Which of 10 crystals that contain germanium has a band gap of 1.058 eV, to within 0.080 eV? We calculate the band gap with PBE in GPAW, one candidate at a time. We start from values of formation energy that were already calculated for every candidate:

```
candidate            structure  formation energy (eV/atom)
Pd3Pt3Si2Ge                P-6                       −0.63
HfGe2SnO8                I-4m2                       −2.00
MgCdGe2O6                   R3                       −1.75
Ge2SnN4                  I-42d                        0.18
NaLiGe2                   Imm2                        0.06
GeSn                     P-6m2                        0.04
CsGeCl3       cubic perovskite                       −1.38
Zr2Si2GeSnN8                Pm                       −0.64
GeSn6C5                     Cm                        0.76
Ge2SnSe3                 P-3m1                       −0.28
```

We let earlier results for crystals that contain germanium guide the choice. In those, a higher formation energy mostly came with a smaller band gap.

Our first candidate, MgCdGe2O6, has a band gap of 2.296 eV.

This is too high, so we turn to a crystal with a higher formation energy: Pd3Pt3Si2Ge, whose formation energy is −0.63 eV/atom. It gives 0.000 eV.

By a straight-line estimate, we want a formation energy of about −1.15 eV/atom. The remaining candidate closest to this is CsGeCl3, at −1.38 eV/atom, and it gives 1.034 eV.

This crystal meets the requirement, which completes the search.